For Na2WO4 (spinel), the aim was to find the biaxial strain in the (001) plane at which the density came to 4.793 g/cm³, to within 0.010 g/cm³. This was done by calculations with MACE-MPA-0, using MACE. Only the settings 0, +0.8, +1.6 and +2.4 % were open to calculation.

A first run was made at 0 %. It gave 4.876 g/cm³.

So far the result had been too high. It is known that stretching a crystal usually lowers its density. The search therefore moved to +1.6 %, and this gave 4.771 g/cm³.

Since the results at 0 % and +1.6 % lay on either side of the target, +0.8 % was chosen next, between them. The value there was 4.824 g/cm³.

The search ended without success. Between the neighbouring settings +0.8 % and +1.6 % the result crossed the target of 4.793 g/cm³, but both values lay outside the tolerance. The nearer of the two was +1.6 %, at 4.771 g/cm³, and a straight line between them gave about +1.27 % for the target.